Problem: which of 11 crystals of four elements has a band gap of 0.714 eV, within 0.060 eV? We calculate the band gap one candidate at a time, with rSCAN in GPAW 26.7.0. All crystal structures had been optimized with r2SCAN before the calculations. Each candidate's mean atomic mass is given below. These values are known before the search begins.

| candidate | mean atomic mass (u) |
|---|---|
| Ga4In2As3P3 (Cm) | 69 |
| TaNbWC3 (P3m1) | 82 |
| ZrHf3Sn4S16 (P2/m) | 67 |
| LaYAl2O6 (I-42m) | 38 |
| CdSnSeS (R3m) | 86 |
| BeIn2P2S (P-6m2) | 55 |
| Al2GaInSb4 (P3m1) | 91 |
| HfNbCr2Mo4 (P4/mmm) | 95 |
| ZrSi3Ge3C (P3m1) | 51 |
| YScInN3 (Imm2) | 48 |
| Hf3TiAl2C2 (P-3m1) | 83 |

Earlier results for crystals of four elements show a trend. Those with a higher mean atomic mass mostly have a smaller band gap. We use this to guide the choice.

The first candidate is LaYAl2O6. Its band gap comes out as 4.155 eV. Too high. Next comes Al2GaInSb4, with a higher mean atomic mass of 91 u. It yields 0.274 eV. The linear estimate gives a mean atomic mass of 85 u. The best match left is CdSnSeS, at 86 u. The calculation gives 0.292 eV. The result falls short of the target. The next candidate should have a lower mean atomic mass. We take TaNbWC3, whose mean atomic mass is 82 u, and obtain 0.000 eV. The rule of thumb fails for TaNbWC3. Its result lies further from the target. The mean atomic mass is only a rough guide, and we continue. We are below the target. We therefore move to a lower mean atomic mass. The candidate ZrHf3Sn4S16 has 67 u and gives 0.709 eV. That is close enough to 0.714 eV. This crystal is our answer.